### The biaxial strain in the (0001) plane that gives GaBAsN (P-6m2) a chosen elastic constant C12

The task is to find a biaxial strain in the (0001) plane for GaBAsN (P-6m2). At that biaxial strain in the (0001) plane, the elastic constant C12 should be 151.3 GPa, within 3.0 GPa. Calculations with PBE+D3(BJ) in Quantum ESPRESSO 7.5 answer this. The settings at which a calculation may be performed are restricted to -1, -0.5, 0, +0.5 and +1 %.

A first calculation at +1 % gives 114.3 GPa. An end setting was tried first, and the value was too low. The remaining settings all lie on one side of it. Next comes 0 %, which gives 139.4 GPa. A linear estimate from the last two runs points to about -0.47 %. The run at -0.5 % is the nearest possible. Its value is 153.3 GPa. The run at -0.5 % gives 153.3 GPa. This meets the target of 151.3 GPa. The search took three runs.

The next table gathers the runs. Each row is one run, in the order it was made.

```
strain (%),C12 (GPa)
1,114.3
0,139.4
-0.5,153.3
```